Among 11 crystals that contain selenium, which reaches a minimum direct gap of 2.0 eV to within 0.1 eV? Quantum ESPRESSO 7.5 calculations with PW91, one candidate at a time, will tell. Relaxation of the structures had been done earlier, with PBE.

The mean atomic mass of each candidate is already known:

| candidate | structure | mean atomic mass (u) |
|---|---|---|
| Zn5TeSe2S2 | I-4m2 | 67.66 |
| ZnBeTeSe | P3m1 | 70.24 |
| Mg5TeSe2S2 | I-4m2 | 47.12 |
| Zn5Cd5Se8S2 | Cm | 79.24 |
| AlAgSeS | Cc | 61.47 |
| ZnCd5SeS5 | P3m1 | 72.23 |
| Te5Se | C2 | 119.50 |
| NaBiTeSe | R3m | 109.64 |
| Mg4CdSe5 | I-4m2 | 60.45 |
| Cd5TeSe2S2 | I-4m2 | 91.17 |
| HfSe2 | P4_2/nmc | 112.14 |

In earlier results for crystals that contain selenium, mean atomic masses and minimum direct gaps mostly move in opposite directions: a higher mean atomic mass, a smaller minimum direct gap. The selection follows this trend. NaBiTeSe comes first and gives 1.3 eV. Below the target. Next is Cd5TeSe2S2, whose mean atomic mass is lower at 91.17 u, with a result of 0.4 eV. Cd5TeSe2S2 breaks the rule of thumb: its result lies further from the target, so more than the mean atomic mass plays a part. Since that is too low, Mg5TeSe2S2, with a lower mean atomic mass of 47.12 u, is next. Result: 2.0 eV. This is the crystal that was looked for. Total: three runs.